Searching among crystals that contain scandium for a chosen shear modulus

Which of 14 crystals that contain scandium reaches a shear modulus of 50 GPa, within 5 GPa? To answer this, I computed the shear modulus of one candidate at a time with PET-OMat-S in UPET. The following table gives the previously calculated mean nearest-neighbour distance for each candidate.

```
candidate    structure  mean nearest-neighbour distance (Å)
YScSi           I4/mmm                               2.9242
Sc3HfRu8           R3m                               2.7303
ScAl3GaInN6         Cm                               1.9432
ScTaB2          Pmn2_1                               2.1401
Y3ScAu4          Im-3m                               3.0811
ScHfCo2          Pm-3m                               2.6983
Lu3Sc5S          P-62m                               2.9623
Sc5FeN6          P-3m1                               2.1957
Sc3AlCu2        P4/mmm                               2.8232
ScInN2          P4/nmm                               2.2521
ScN           P6_3/mmc                               2.1563
Y3Sc2AlN6         P3m1                               2.3051
Sc3GaInN5           Cm                               2.2127
ScInN2              Pm                               2.2762
```

I chose candidates using a trend seen in earlier results for crystals that contain scandium: those with a larger mean nearest-neighbour distance mostly have a lower shear modulus.

The first candidate was Sc5FeN6, for which I obtained a shear modulus of 143 GPa.

With the result too high, I selected Lu3Sc5S, which has a larger mean nearest-neighbour distance of 2.9623 Å. It yielded 29 GPa.

Drawing a straight line through the two most recent points, I expect the target at a mean nearest-neighbour distance of roughly 2.8211 Å. I therefore calculated Sc3AlCu2, whose mean nearest-neighbour distance of 2.8232 Å is the closest left, and obtained 40 GPa.

A straight line through the last two results puts the target at a mean nearest-neighbour distance of about 2.6967 Å. Of the remaining candidates, ScHfCo2 comes closest, at 2.6983 Å, and it gave 60 GPa.

A linear estimate from the last two results places the target near a mean nearest-neighbour distance of 2.7607 Å. The nearest remaining candidate is Sc3HfRu8, with 2.7303 Å, which gave 50 GPa.

This agrees with 50 GPa within the tolerance, so no further candidates needed to be examined.